# Screening crystals that contain aluminium by cohesive energy

The cohesive energy of 12 crystals that contain aluminium is not yet known. One with 3.479 eV/atom, within 0.100 eV/atom, is wanted. They are calculated one at a time with PBEsol in VASP. All calculations start from structures relaxed with r2SCAN.

The mean atomic mass of each candidate is listed below. These values are already known.

| candidate | mean atomic mass (u) |
|---|---|
| AlAs (zinc blende) | 51.0 |
| Al3InN4 (P-43m) | 31.5 |
| AlSb (P4_2/mnm) | 74.4 |
| BeAl2SiN4 (I-42m) | 18.4 |
| Al2O3 (R-3c) | 20.4 |
| AlSb (wurtzite) | 74.4 |
| AlInBP3 (Cm) | 40.9 |
| AlSbO3 (R3m) | 39.3 |
| LiAlO2 (R-3m) | 16.5 |
| AlP (P4_2/mnm) | 29.0 |
| AlCuS2 (R-3m) | 38.7 |
| Al2O3 (Cmc2_1) | 20.4 |

For crystals that contain aluminium, earlier results link mean atomic mass and cohesive energy. A higher mean atomic mass usually comes with a lower cohesive energy. The next candidate is chosen on this basis. The first candidate is AlAs. Its cohesive energy comes out at 4.049 eV/atom. The result is above the target, so a crystal with a higher mean atomic mass comes next. This is AlSb (P4_2/mnm), with 74.4 u. Its result is 3.507 eV/atom. This crystal is the one sought. No further candidates need checking.